## Locating the target ionisation energy in a screen of films with (110) faces

The task is to find, among 14 films with (110) faces, one with an ionisation energy of 7.196 eV within 0.200 eV. The ionisation energy is calculated with r2SCAN in the unnamed plane-wave code, candidate by candidate. The table lists the band gap of each candidate as obtained in earlier calculations.

```
candidate      crystal structure                     film  band gap (eV)
HfSiO4(110)             I4_1/amd                    7.0 Å           4.87
LiF(110)               rock salt                   12.9 Å           6.96
ZrGeTe4(110)              Cmc2_1                   11.6 Å           0.62
SrCaTe2(110)              P4/mmm                    9.7 Å           2.27
Mg2Ge(110)          antifluorite                   13.5 Å           0.66
Ba2Sn3O8(110)               C2/m                   11.4 Å           2.56
HfO2(110)               P4_2/mnm                   10.4 Å           3.25
NbRuSb(110)         half-Heusler                    8.7 Å           0.18
MgSiO3(110)                 Cmcm                    5.2 Å           4.33
Mg5Ni2O7(110)                  –  10 Å, Ni at the surface           0.66
Mg2SbN3(110)              Cmc2_1                   15.4 Å           1.57
Ge(110)                  diamond         14.3 Å, H-capped           0.81
GeO2(110)                 rutile                   12.5 Å           2.28
TiO2(110)                   C2/m                    7.2 Å           3.26
```

For films with (110) faces, earlier results link a larger band gap mostly to a higher ionisation energy. The next candidate is chosen accordingly. The first calculation, for TiO2(110), gives 7.641 eV. This is too high, so next is a crystal with a smaller band gap: Ba2Sn3O8(110), with 2.56 eV. It gives 5.095 eV. A straight line through the last two results meets the target at a band gap of about 3.14 eV, so we calculate HfO2(110), the nearest remaining at 3.25 eV, and get 7.197 eV. This is the crystal that was looked for, and the search ends.